The aim here is to find the pressure at which LiLaHfTiO6 (F-43m) has a band gap of 2.89 eV, within 0.01 eV. The band gap was calculated with r2SCAN in VASP 6.6.1. Only the settings 0, 2.5, 5 and 10 GPa are accessible in these calculations.

The first run, at 5 GPa, gives 2.96 eV. This is too high, and a single run does not show in which direction to move, so a second run was made at 2.5 GPa. It gives 2.93 eV. A straight line through the last two runs reaches the target at about -0.8 GPa. The nearest available setting is 0 GPa, which gives 2.89 eV. This value is close enough to the target of 2.89 eV, and no further runs are needed.